Among 11 crystals of space group Pm-3, we look for one with a volume per atom of 17.10 Å³ within 0.20 Å³. The volume per atom is calculated for one candidate at a time with SevenNet-l3i5 in SevenNet 0.13.0. The mean atomic mass is available for all candidates and appears in the following table.

```
candidate,mean atomic mass (u)
NaLuPd6O8,60.28
V6AlP,45.45
V6AlAs,50.94
Nb6InPt,108.42
Nb6AlSn,87.89
Nb6InSn,98.87
Nb6CoCu,84.99
V6AlSb,56.80
Ta6AgAu,173.82
Ti6InSn,65.09
V6SiGe,50.80
```

For crystals of space group Pm-3, earlier results link the mean atomic mass to the volume per atom. Those with a higher mean atomic mass mostly have a larger volume per atom. The search makes use of this trend.

The first calculation, for V6AlSb, gives 14.53 Å³. Too low a result calls for a higher mean atomic mass. The candidate Nb6InSn, at 98.87 u, gives 19.03 Å³. A linear estimate from the last two results places the target near a mean atomic mass of 80.83 u. The closest remaining candidate is Nb6CoCu, at 84.99 u, which gives 16.79 Å³. A straight line through the last two results puts the target at a mean atomic mass of about 86.91 u. Of the remaining candidates, Nb6AlSn comes nearest, with 87.89 u. It gives 18.34 Å³. By the search rule and the results so far, the wanted crystal should have a mean atomic mass from 84.99 u to 87.89 u. Among the untried candidates, none has a mean atomic mass in this range. The search therefore ends here. The closest result is 16.79 Å³, obtained for Nb6CoCu.